# The biaxial strain in the (001) plane at which Ba2ScBiO6 (P4/mmm) reaches a given density

The runs below search for the biaxial strain in the (001) plane that gives Ba2ScBiO6 (P4/mmm) a density of 6.674 g/cm³, allowing 0.020 g/cm³ either way. They were done with PBEsol in VASP. Within this data set, results can only be looked up at 0, +1.5, +3 and +4.5 %.

At 0 %, the first calculation gives 6.979 g/cm³. The value so far is too high. Since stretching a crystal usually lowers its density, the next run uses +1.5 %, which gives 6.827 g/cm³.

A straight line through the last two runs reaches the target at about +3.0 %. The nearest available setting is +3 %, which gives 6.676 g/cm³. This meets the target of 6.674 g/cm³ within the tolerance. The search took three runs in total.